## Screening crystals of two elements for a target longitudinal speed of sound

Out of 11 crystals of two elements, I wanted one whose longitudinal speed of sound came to 2.87 km/s within 0.10 km/s. I ran SevenNet-0 calculations in SevenNet 0.13.0, one candidate after another.

Each candidate's mean atomic mass was known in advance and is given here.

| candidate | structure | mean atomic mass (u) |
|---|---|---|
| AlAs | zinc blende | 51 |
| MnZn | CsCl type | 60 |
| ZrP | rock salt | 61 |
| GaAs | zinc blende | 72 |
| GeTe | rock salt | 100 |
| La3Au4 | R-3 | 172 |
| Pd2Si | Pnma | 80 |
| Co9Cu5 | Amm2 | 61 |
| KP2 | cubic Laves | 34 |
| InAg3 | Cu3Au type | 110 |
| Ni2O3 | R-3c | 33 |

For crystals of two elements, a higher mean atomic mass had mostly gone with a lower longitudinal speed of sound in earlier results. I chose candidates with that in mind. My first pick was MnZn, with a result of 3.72 km/s. That was too high, so I took a crystal with a higher mean atomic mass next: Pd2Si, with a mean atomic mass of 80 u. It gave 4.69 km/s. The step to Pd2Si led away from the target, against expectation, so the mean atomic mass did not tell the whole story. The search continued. Since the value was too high, I went for La3Au4, with a higher mean atomic mass of 172 u. It came out at 2.82 km/s. With this crystal inside the tolerance, the search was complete after three runs.